Finding the share of P replaced by Sb that gives Zn2PN3 (Cmc2_1) a target distance to the site's neighbours

To find the share of P replaced by Sb that brings the distance to the site's neighbours of Zn2PN3 (Cmc2_1) to 1.941 Å (within 0.002 Å), I ran a series of HSE06 calculations with the unnamed plane-wave code. The settings available are 0, 8.33, 12.5 and 25 %. No other values can be run.

The run at 12.5 % is the starting point, and it yields 1.947 Å.

Too high, but a single run doesn't show the trend. A second run at 0 % gives 1.657 Å.

The target now lies between the results at 0 % and 12.5 %, so the next run is at 8.33 %, in between. It gives 1.941 Å.

That meets the target within the tolerance, and the search ends here.